For BAs (zinc blende), I searched for the thickness of a film with (110) faces that gives an ionisation energy of 5.155 eV, within 0.009 eV. The runs used PBE in CP2K. The runs are limited to 6.8, 10.1, 13.5 and 16.9 Å.

I started at 13.5 Å. That gives 4.999 eV.

The result falls short of the target. One run can't tell me which way to move, so I tried 6.8 Å as well. It came out at 5.155 eV. This is close enough to 5.155 eV. The search ends after two runs.